The question was which of 16 films that contain strontium had a surface energy of 0.721 J/m², within 0.030 J/m². We calculated the surface energy one candidate at a time, with MACE-MPA-0 in MACE. The table shows the mean nearest-neighbour distance of the candidates, as found in earlier calculations.

```
candidate,crystal structure,film,mean nearest-neighbour distance (Å)
Sr2TiSnO6(100),I4/m,8.5 Å,2.059
Sr2RuMoO6(100),I4/m,8.4 Å,2.066
SrCaTi2O6(100),I-42m,5.4 Å,1.964
SrTe(110),rock salt,11.9 Å,3.291
SrAl2Si2(11-20),P-3m1,8.4 Å,2.623
BaSrPI(11-20),R3m,9.2 Å,3.095
Sr2HfSnO6(100),I4/m,8.5 Å,2.130
SrIn2Pt(001),Cmcm,7.9 Å,2.852
Sr2NbRuO6(100),I4/m,8.4 Å,2.068
BaSrHf2O6(100),I-42m,11.7 Å,2.153
Sr2MnO4(001),I4/mmm,12.5 Å,2.124
SrCu2Sb2(100),P4/nmm,6.9 Å,2.766
BaSrHfTiO6(100),I-4,8.5 Å,2.079
Sr3P4(010),Fdd2,4.3 Å,2.580
SrTaNO2(010),Pmc2_1,17.2 Å,2.063
SrAl2InSb(11-20),P3m1,9.0 Å,2.887
```

Earlier results for films that contain strontium showed a pattern. Those with a larger mean nearest-neighbour distance mostly had a lower surface energy. This guided the choice.

We started with SrAl2Si2(11-20). It gave 0.868 J/m². That was too high. So a crystal with a larger mean nearest-neighbour distance came next: SrIn2Pt(001), with 2.852 Å. It gave 0.724 J/m². The crystal matched the target. We stopped here.